Which of 14 films that contain magnesium has a surface energy of 0.966 J/m², within 0.040 J/m²? The surface energy is calculated with MACE-MPA-0 in MACE 0.3.16, one candidate at a time.

The table lists the mean nearest-neighbour distance of the candidates, as obtained in earlier calculations.

| candidate | crystal structure | film | mean nearest-neighbour distance (Å) |
|---|---|---|---|
| MgCdSe2(110) | I-42d | 10.6 Å | 2.58 |
| Mg3Br4F2(100) | I4/mmm | 3.9 Å | 2.25 |
| Mg3Cd(111) | Cu3Au type | 10.2 Å | 3.14 |
| MgCdSeS(11-20) | P3m1 | 16.7 Å | 2.51 |
| MgPtO2(11-20) | R-3m | 4.5 Å | 1.94 |
| MgZnCd2O4(11-20) | P3m1 | 8.5 Å | 2.04 |
| Mg5Zn2O7(100) | C2/m | 9.4 Å | 2.06 |
| MgZn2P2(11-20) | P-3m1 | 5.9 Å | 2.47 |
| Mg3SnPb2Se6(010) | C2/m | 6.2 Å | 2.76 |
| MgCd2O3(11-20) | P3m1 | 5.1 Å | 2.04 |
| MgHf2O5(001) | Cmcm | 15.7 Å | 2.00 |
| MgCuS2(100) | C2/m | 10.0 Å | 2.39 |
| Mg3P2(11-20) | P-3m1 | 8.3 Å | 2.55 |
| MgGeO3(11-20) | R-3 | 4.9 Å | 1.87 |

Earlier results for films that contain magnesium show that a larger mean nearest-neighbour distance mostly comes with a lower surface energy. This trend guides the choice of candidates. The search starts with Mg3SnPb2Se6(010), which gives 0.403 J/m². The result is too low. The next candidate, Mg3Br4F2(100), has a smaller mean nearest-neighbour distance (2.25 Å) and gives 0.254 J/m². For Mg3Br4F2(100), the result departed from the target, in contrast to the expected trend. This shows that the mean nearest-neighbour distance alone does not decide the result. The search continues. With the result too low, the search turns to a smaller mean nearest-neighbour distance. MgGeO3(11-20), with 1.87 Å, gives 1.150 J/m². A straight line through the last two results puts the target at a mean nearest-neighbour distance of about 1.95 Å. Of the remaining candidates, MgPtO2(11-20) comes nearest (1.94 Å) and gives 0.955 J/m². This lies inside the tolerance, which identifies this crystal as the one sought.